Here the mean nearest-neighbour distance of TiPbSO2 (P4/mmm) should come out at 2.193 Å, within 0.002 Å. The unknown is the pressure. We search for it with PBEsol runs in VASP. Runs are only possible at 0, 2.5, 5 and 7.5 GPa.

The first run is at 0 GPa. It gives 2.223 Å. So far the value is too high. Since pressure usually brings the atoms closer together, the search moves to 5 GPa. The result is 2.198 Å. We have not gone far enough. The next run is at 7.5 GPa, a step further on. It returns 2.187 Å. No setting meets the target. The settings 5 GPa and 7.5 GPa are neighbours, and 2.193 Å falls between their results. Both miss the tolerance. The nearer is 5 GPa, with 2.198 Å. Linear interpolation puts the target at roughly 6.1 GPa.